The aim is to find the pressure at which the density of GaSb (zinc blende) reaches 5.59 g/cm³ within 0.03 g/cm³. Each run uses r2SCAN in the unnamed code. Only the settings -2, 0, 0.7, 10 and 60 GPa are available for calculation.

Starting at 10 GPa, the result is 6.32 g/cm³.
The last result was too high. The relevant physical fact is that pressure raises the density. Accordingly, 0.7 GPa was chosen next. This run gave 5.58 g/cm³.
The deviation from 5.59 g/cm³ is within the tolerance. In total, the search took two runs.
Interpolating between the runs, the exact target of 5.59 g/cm³ lies at about 0.826 GPa.